Our question is which of 13 point defects in crystals that contain silicon has a maximum gap near the Fermi level equal to 4.20 eV, within a tolerance of 0.20 eV. We answer it by calculating one candidate at a time, with LDA in VASP.

The table below lists the distance to the site's neighbours of each candidate, as known from earlier calculations.

```
candidate  crystal structure                            defect  mean distance to neighbours (Å)
HfSiO4              I4_1/amd        Zr-doped, cell of 36 atoms                            2.176
TiSiO4                  Cmmm        Nb-doped, cell of 24 atoms                            1.965
ZnSiN2                  P3m1        In-doped, cell of 36 atoms                            2.067
SiSeS                      –  P-doped, sheet, cell of 36 atoms                            2.302
SiGeO4                    Pc        Ga-doped, cell of 24 atoms                            1.814
Si3SnO8                 C2/m        Al-doped, cell of 36 atoms                            1.890
HfSiC2                   R3m         N-doped, cell of 28 atoms                            2.017
Si2GeN4                  R3m        Sb-doped, cell of 28 atoms                            2.006
Y2Ni2SiTe                R3m        Hf-doped, cell of 24 atoms                            2.797
Ag2SiTeO6                 R3        Bi-doped, cell of 40 atoms                            2.304
Mg2SiSnN4                I-4         S-doped, cell of 32 atoms                            2.181
Si2N2O                Cmc2_1         F-doped, cell of 30 atoms                            1.859
SnSiO4                  Cmmm        Sb-doped, cell of 24 atoms                            2.068
```

For point defects in crystals that contain silicon, earlier results suggest a simple rule: where the distance to the site's neighbours is larger, the maximum gap near the Fermi level is mostly smaller. We let this rule guide the search.

To begin with, we calculate Al-doped Si3SnO8 and find a maximum gap near the Fermi level of 3.63 eV. This is too low, so we next choose a crystal with a smaller distance to the site's neighbours: Ga-doped SiGeO4, whose distance to the site's neighbours is 1.814 Å. It gives 4.19 eV. This crystal meets the target within the tolerance, which concludes the search.